Calculations at the SevenNet-l3i5 level in SevenNet are used here to find, one by one, which of 11 crystals that contain hafnium has a mean nearest-neighbour distance of 2.58 Å, within 0.03 Å. Below, each candidate is listed with its known mean atomic mass.

```
candidate            mean atomic mass (u)
HfCo2Si2 (I4/mmm)                      71
HfSi4GeN8 (Pm)                         34
ZrHf3O8 (P1)                           63
Ba2SrHfTi2O9 (P3m1)                    52
Y2ZrHfO7 (Imma)                        51
ZrHfTi2O8 (P422)                       41
Zr6HfMoO16 (I222)                      45
HfPdSi2 (Pmma)                         85
HfGeSe4 (I4_1/a)                       95
ZrHfCN (R3m)                           74
SrSc2HfGe2 (I4mm)                      84
```

Earlier results for crystals that contain hafnium show that those with a higher mean atomic mass mostly have a larger mean nearest-neighbour distance. This guides the choice among the candidates.

A first calculation on ZrHf3O8 yields 2.09 Å.

Too low. Next is HfPdSi2, whose mean atomic mass of 85 u is higher, with a result of 2.57 Å.

Here the result is within the tolerance around the target 2.58 Å, so this is the crystal sought.